The question was which of 11 crystals of four elements reaches a longitudinal speed of sound of 7.52 km/s within 0.10 km/s, and we answered it by calculating one candidate at a time with PET-OMAD-S in UPET 0.3.1. For each candidate the mean atomic mass was known beforehand, as the table shows.

| candidate | structure | mean atomic mass (u) |
|---|---|---|
| Zn3CdSe3S | R3m | 72.19 |
| SiGe3Sn2N8 | R-3m | 42.53 |
| Sr3Ca3V4O14 | Cmmm | 33.79 |
| ZnCd4Se4S | Cm | 86.30 |
| CdSiAsP | I2_12_12_1 | 61.60 |
| Hf4Ta2CN5 | P-3m1 | 96.49 |
| Zr2AlRh4Bi | R-3m | 103.76 |
| Al3Ga3WO12 | R3 | 35.05 |
| Ti2NiPtGe2 | P-4m2 | 82.46 |
| Hf5NbAl2C4 | P3m1 | 90.61 |
| HfTiMo2C4 | C2/m | 58.29 |

Among crystals of four elements, a higher mean atomic mass has mostly gone with a lower longitudinal speed of sound in earlier results, and this guides which candidate to try.

The search began with Hf4Ta2CN5, with a result of 5.64 km/s. The result is under the target, so the next choice was CdSiAsP, with its lower mean atomic mass of 61.60 u. It gives 5.05 km/s. The outcome for CdSiAsP runs against the rule of thumb, showing that the mean atomic mass does not account for everything. The search continued. Since the result is too low, we chose Sr3Ca3V4O14, whose mean atomic mass is lower at 33.79 u, and obtained 7.68 km/s. The last two results, taken on a straight line, call for a mean atomic mass near 35.48 u, and the best match remaining, Al3Ga3WO12 with 35.05 u, gives 7.52 km/s. The result falls within the tolerance, so this is the crystal the search was looking for.